### Finding a crystal with a chosen ionisation energy among films that contain rubidium

Out of 9 films that contain rubidium, we look for one with an ionisation energy of 4.6 eV, within 0.1 eV, and compute the ionisation energy one candidate at a time with PBE in VASP.

The table below collects the band gap of each candidate, as earlier calculations give it.

| candidate | crystal structure | film | band gap (eV) |
|---|---|---|---|
| RbAlO2(010) | Pna2_1 | 8.0 Å | 2.759 |
| Rb2KI3(001) | – | 11 Å, Rb at the surface | 3.909 |
| Cs2Rb2Se3S3(010) | Cm | 11.9 Å | 1.097 |
| RbAlF4(100) | P4/mbm | 5.2 Å | 5.770 |
| Rb2SnO2(100) | P2_12_12_1 | 5.9 Å | 1.900 |
| RbScO2(11-20) | P6_3/mmc | 8.2 Å | 1.856 |
| CsRb2Cl3(001) | – | 11 Å, Rb at the surface | 4.381 |
| Cs2RbTlI4(11-20) | – | 11 Å, Tl at the surface | 3.491 |
| RbLaO2(11-20) | R-3m | 5.6 Å | 1.447 |

We lean on a trend from earlier results. In films that contain rubidium, the ones with a larger band gap mostly show a higher ionisation energy, and that tells us where to look.

We try CsRb2Cl3(001) first and find 5.9 eV. Since we're above the target, we try RbAlO2(010), with its smaller band gap of 2.759 eV. It gives 4.6 eV. So this is the crystal we are looking for, and we stop after two runs.